BaCaTi2O6 (P4/mmm): the biaxial strain in the (001) plane that gives a mean nearest-neighbour distance of 2.0925 Å within 0.0010 Å is sought. Each run uses PET-MAD-S 1.6+D3(BJ) in UPET 0.3.1. We can compute at -0.75, 0, +0.75 and +1.5 %, and at no setting in between.

Run 1: 0 %, result 2.0950 Å.

Current result: too high. Because stretching a crystal usually moves its atoms apart, -0.75 % is the setting to try next. The run gives 2.0896 Å. -0.75 % and 0 % are adjacent settings whose results enclose 2.0925 Å. Neither is within tolerance, so the search stops without a match. 0 % is nearer, at 2.0950 Å. By linear interpolation the target would be reached at about -0.35 %.